**Locating the share of Mg replaced by Al at which Mg (hcp) reaches a target volume per atom**

Calculations with PBE in the unnamed code determine at which share of Mg replaced by Al the volume per atom of Mg (hcp) comes to 23.032 Å³ within 0.300 Å³. The available settings are limited to 0, 37.5, 50, 87.5 and 100 %.

The first run, at 37.5 %, gives 20.135 Å³. This is too low, and a single run does not show which way to go, so we add a run at 0 %. It gives 22.946 Å³. This satisfies the tolerance, and the search concludes.